Which of 14 crystals that contain lanthanum has a density of states near the Fermi level of 0.506 states/eV per atom, to within 0.050 states/eV per atom? To answer this, the density of states near the Fermi level is calculated with PBE in VASP for one candidate at a time. Previous calculations supply the following values of the mean nearest-neighbour distance for the candidates.

```
candidate    structure  mean nearest-neighbour distance (Å)
La2CuAgAs4       P-4m2                                2.816
LaAlAu3Ge         P2/m                                2.803
La2InAu2Ge        P3m1                                2.895
KLaRu2Se6       P4/mmm                                2.653
LaGaHg           P-6m2                                2.957
CaLa2MoO6          R-3                                2.138
LaTiFe2O6         P3m1                                2.099
LaHg         CsCl type                                3.390
LaCrAsO         P4/nmm                                2.417
La3Al       Cu3Au type                                3.525
LaZnNi2Si         I4mm                                2.491
BaLaRu2O6        Fm-3m                                2.172
LaNiAg           P-62m                                2.836
LaMgGa           P-6m2                                2.994
```

Previous results for crystals that contain lanthanum indicate that the density of states near the Fermi level is mostly higher where the mean nearest-neighbour distance is larger. This relation informs the selection.

1. For LaMgGa, the first candidate, the calculation yields 0.963 states/eV per atom.
2. The result lies above the target. A candidate with a smaller mean nearest-neighbour distance is therefore selected, namely LaZnNi2Si, at 2.491 Å, and its calculation yields 0.871 states/eV per atom.
3. This result is too high, so a crystal with a smaller mean nearest-neighbour distance is taken next: LaTiFe2O6, with a mean nearest-neighbour distance of 2.099 Å. It gives 0.217 states/eV per atom.
4. Drawing a straight line through the two most recent results, the target corresponds to a mean nearest-neighbour distance of approximately 2.272 Å. The closest remaining candidate is BaLaRu2O6, at 2.172 Å, which gives 0.580 states/eV per atom.
5. To lower the result, the search moves to a smaller mean nearest-neighbour distance, selecting CaLa2MoO6 (2.138 Å). The value obtained is 0.508 states/eV per atom.

Accordingly, this is the crystal that was looked for, and no further candidates need be examined.